## The pressure that gives GeBi2Te2S2 (I-4m2) a chosen lattice parameter c

For GeBi2Te2S2 (I-4m2), the lattice parameter c depends on pressure. The aim is a value of 11.663 Å, within 0.030 Å. The calculations are done with r2SCAN+rVV10 in the unnamed code. The settings at which a calculation may be performed are restricted to 0, 2, 4, 6 and 8 GPa.

Start at 0 GPa. The result is 11.943 Å. So far the result was too high. It is known that pressure usually shortens the lattice parameters. That pointed to 2 GPa as the next setting. The run gave 11.782 Å. A linear estimate puts the target near 3.5 GPa. The nearest setting available is 4 GPa. There the result is 11.654 Å. This result is within the tolerance. In total the search used three runs.